# Searching crystals of space group P-6m2 that contain palladium for a target transverse speed of sound

We searched 14 crystals of space group P-6m2 that contain palladium for a transverse speed of sound of 1.82 km/s within 0.03 km/s, calculating one candidate at a time with EAM in LAMMPS. From earlier calculations, the candidates have the following mean nearest-neighbour distances:

```
candidate,mean nearest-neighbour distance (Å)
FeCo2Pd,2.53
Ni2Pd,2.55
Fe2Pd,2.60
Co2NiPd,2.51
CoNi4Pd5,2.65
Ag3Pd,2.83
Co3Pd,2.52
Fe3Pd,2.57
Au3Pd,2.83
CoNiPd,2.44
Co2AgPd,2.64
CoNiPd2,2.65
Ni3Pd,2.52
CoNi2Pd,2.52
```

For crystals of space group P-6m2 that contain palladium, earlier results mostly pair a larger mean nearest-neighbour distance with a lower transverse speed of sound, and this guides the search.

For CoNi2Pd, the first candidate, the result is 2.36 km/s.

Above the target, hence CoNi4Pd5 next, whose mean nearest-neighbour distance of 2.65 Å is larger. Result: 2.14 km/s.

Since the value is too high, we pick Ag3Pd with its larger mean nearest-neighbour distance (2.83 Å) and obtain 1.80 km/s.

This lies close enough to the target of 1.82 km/s, which makes this crystal the answer.